Point defects in crystals that contain molybdenum: picking one by its change in volume per atom

Which of these 11 point defects in crystals that contain molybdenum has a change in volume per atom of -2.018 %, within 0.200 %? We find out by running PET-OMat-S+D3(BJ) in UPET on one candidate at a time. Here is the distance to the site's neighbours for each candidate, taken from earlier calculations.

```
candidate   crystal structure                      defect  mean distance to neighbours (Å)
Mo4TeSeS6                P3m1  Cl-doped, cell of 36 atoms                           2.5082
Mo4TeSe4S3                 Cm  Sb-doped, cell of 24 atoms                           2.7408
WMoTeS3                  P3m1                    5.56% Bi                           2.8346
Mo2TeSe2S                P3m1                      25% Sb                           2.9524
W3MoSe3S5                  Cm                       20% P                           2.4499
WMo3Se3S5                  Cm  Sb-doped, cell of 24 atoms                           2.6453
Mo2SeS3                Pmn2_1                     8.33% P                           2.4424
Mo2TeS3                    Cm   P-doped, cell of 24 atoms                           2.4567
WMo3Se7S                 P3m1  Bi-doped, cell of 36 atoms                           2.8519
W3MoSe8                  Pmm2   P-doped, cell of 24 atoms                           2.4469
WMoSe2S2                 P3m1  Nb-doped, cell of 48 atoms                           2.5077
```

Earlier results for point defects in crystals that contain molybdenum show that those with a larger distance to the site's neighbours mostly have a larger change in volume per atom. We use that to pick which candidate to try.

Our first calculation, for Sb-doped Mo4TeSe4S3, gives a change in volume per atom of 1.112 %. The result is above the target, so we go for a smaller distance to the site's neighbours. With P-doped Mo2TeS3, at 2.4567 Å, we get -2.156 %. This crystal fits -2.018 %, and the search ends here after two runs.